This brief searches 9 crystals of space group Pbcm that contain antimony for one whose formation energy is −0.498 eV/atom, to within 0.006 eV/atom. Each candidate is calculated in turn with PBE, using VASP.

For every candidate, the mean atomic mass is known in advance and given below.

| candidate | mean atomic mass (u) |
|---|---|
| ErCrSb3 | 116.9 |
| PrVSb3 | 111.4 |
| TmCrBiSb2 | 134.7 |
| PrCrSb3 | 111.6 |
| LaMoSb3 | 120.0 |
| TmFeSb3 | 118.0 |
| DyCrSb3 | 116.0 |
| LaFeSb3 | 112.0 |
| LaWSb3 | 137.6 |

Among crystals of space group Pbcm that contain antimony, a higher mean atomic mass mostly goes with a higher formation energy, according to earlier results. The search uses this to choose the next candidate.

First in line is TmFeSb3, with a calculated value of −0.400 eV/atom.

To bring the value down, the search moves to a lower mean atomic mass. With 111.4 u, PrVSb3 is chosen, and it gives −0.548 eV/atom.

Next comes LaFeSb3, whose mean atomic mass of 112.0 u is closest to the linear estimate of 113.6 u. Its result is −0.516 eV/atom.

To bring the value up, the search moves to a higher mean atomic mass. With 116.0 u, DyCrSb3 is chosen, and it gives −0.418 eV/atom.

No match was found. The expected mean atomic mass lies between 112.0 u and 116.0 u, based on the results collected and on the rule that steered the search. None of the candidates not yet tried falls inside this interval. The one that came closest was LaFeSb3, with −0.516 eV/atom.